**The strain along [100] under uniaxial stress at which IrWO4 (I4_1md) reaches a target density of states near the Fermi level**

Which strain along [100] under uniaxial stress gives IrWO4 (I4_1md) a density of states near the Fermi level of 0.50 states/eV per atom, within 0.01 states/eV per atom? We address this with PBEsol calculations in VASP. Calculations are available only at -1.6, -0.8, 0, +0.8 and +1.6 %.

We start at 0 %. This gives 0.48 states/eV per atom. This value is too low. One run does not show the direction, so we try -1.6 %. It gives 0.45 states/eV per atom. Fitting a straight line to the last two points gives roughly +1.07 %. The nearest setting we can use is +0.8 %. It returns 0.50 states/eV per atom. This agrees with the target within the tolerance, and the search ends.